Which of the crystals that contain yttrium has the effective electron mass we want?

Among 13 crystals that contain yttrium, we want one whose effective electron mass comes to 0.294 mₑ, within 0.050 mₑ. The calculations use PBEsol in VASP 6.6.1, one candidate at a time.

From earlier calculations we already know the band gap of each candidate. Here they are:

```
candidate	structure	band gap (eV)
YGaN2	Pmc2_1	1.187
YTlO3	R32	1.106
YGaP2	P3m1	0.730
Y2Hf2O7	C2/m	4.327
CsRbNaYCl6	F-43m	5.056
Y2Si2O7	C2/m	4.824
YGaCu2O4	Imm2	1.239
YF3	ReO3 type	7.323
GdYH2O4	Pm	3.418
Y6ZnSiN8	Pm	1.247
LaYSc2O6	P3m1	3.256
Y3AlSi6N8O6	Cm	2.348
YSc2AlInN5	Imm2	0.695
```

To choose well, we use what earlier results show for crystals that contain yttrium, namely that a larger band gap mostly comes with a larger effective electron mass. The first candidate is Y2Si2O7, which gives 0.518 mₑ. Since the result is too high, the next candidate should have a smaller band gap. We take Y2Hf2O7 (4.327 eV) and get 0.478 mₑ. A linear estimate based on the last two results points to a band gap of about 2.041 eV. We pick Y3AlSi6N8O6, whose band gap of 2.348 eV is nearest among the remaining crystals, and get 0.514 mₑ. This time the rule of thumb did not work: the result for Y3AlSi6N8O6 moved away from the target. Other things besides the band gap matter, and the search goes on. We are above the target, which points to a smaller band gap. The next candidate is Y6ZnSiN8, with a band gap of 1.247 eV, and it gives 0.379 mₑ. We are above the target, which points to a smaller band gap. The next candidate is YGaP2, with a band gap of 0.730 eV, and it gives 0.110 mₑ. Following a straight line through the two latest results, we want a band gap near 1.084 eV. YTlO3, with 1.106 eV, is the closest one left. It gives 0.257 mₑ. So this is the crystal we were looking for, and the search stops here after six runs.